For In3Ni2Au (Cccm), the pressure is varied until the lattice parameter a reaches 5.246 Å within 0.005 Å, with each run calculated by PBEsol in VASP 6.6.1. The choice is limited to 0, 2.5, 5 and 7.5 GPa, because runs were possible only at these settings.

A first run at 0 GPa results in 5.281 Å. Up to this point the value was too high. It is known that pressure usually shortens the lattice parameters, so the search moved to 5 GPa and obtained 5.213 Å.

A straight line through the last two runs reaches the target at about 2.6 GPa. The nearest available setting is 2.5 GPa, which gives 5.245 Å. The difference from the target is within the tolerance, and the search was complete after three runs.